Finding the strain along a shortest lattice vector under uniaxial stress that gives Bi3SbTe6 (single layer) the electron affinity I want

The aim is to locate the strain along a shortest lattice vector under uniaxial stress for which the electron affinity of Bi3SbTe6 (single layer) comes to 4.39 eV within 0.02 eV, using HSE06@PBE in GPAW. These calculations start from structures that had already been relaxed with PBE. The calculations can only be done at -2.4, -1.2, 0, +1.2 and +2.4 %, not at values in between.

Starting at 0 %, the calculation yields 4.27 eV. The value is below the target. With only one run there is no way to know which direction helps, so a second calculation at −2.4 % follows and yields 4.16 eV. Following a linear estimate based on the last two runs, the target lies near +2.6 %. The nearest available choice, +2.4 %, gives 4.44 eV. A straight line through the last two runs reaches the target at about +1.5 %. The nearest available setting is +1.2 %, which gives 4.35 eV. Since +1.2 % and +2.4 % are neighbours and their results fall on either side of 4.39 eV, there is no setting left between them to try. Neither is within the tolerance, so the best we can report is +1.2 % with 4.35 eV, along with a linear estimate of about +1.7 % for where the target would be reached.